Using PBE in VASP, we calculate the volume per atom of one candidate at a time, looking among 11 crystals that contain boron for one that gives 18.1 Å³ within 0.3 Å³. Here is the mean atomic mass of each candidate, known before the search begins.

| candidate | structure | mean atomic mass (u) |
|---|---|---|
| CsB2P3 | P-3m1 | 41 |
| B3As4 | P-42m | 47 |
| TmAuB3 | Cmcm | 80 |
| Al4BSbP2 | P4/mmm | 38 |
| BBi | NiAs type | 110 |
| GaB2 | fluorite | 30 |
| Si3BTe2 | P4mm | 58 |
| Ru3B2 | P6/mmm | 65 |
| Si3B | Pmmn | 24 |
| PdB3 | P4/mmm | 35 |
| Si3B5 | C2 | 17 |

Earlier results tell us something helpful about crystals that contain boron: those with a higher mean atomic mass mostly have a larger volume per atom. We let this guide the search.

First up is Si3B5, for which we obtain 10.9 Å³. We are below the target, so we go to Ru3B2, whose mean atomic mass of 65 u is higher. This gives 12.0 Å³. The result is below the target. Following the rule of thumb, we move to a higher mean atomic mass and choose BBi (110 u), which gives 18.9 Å³. The result is above the target. Following the rule of thumb, we move to a lower mean atomic mass and choose TmAuB3 (80 u), which gives 17.4 Å³. The search is now finished, and it has not found the crystal we were after. From the rule behind the search and the values computed so far, the mean atomic mass should fall between 80 u and 110 u. Checking the remaining candidates shows that none of them is in this range. The nearest result came from TmAuB3, at 17.4 Å³.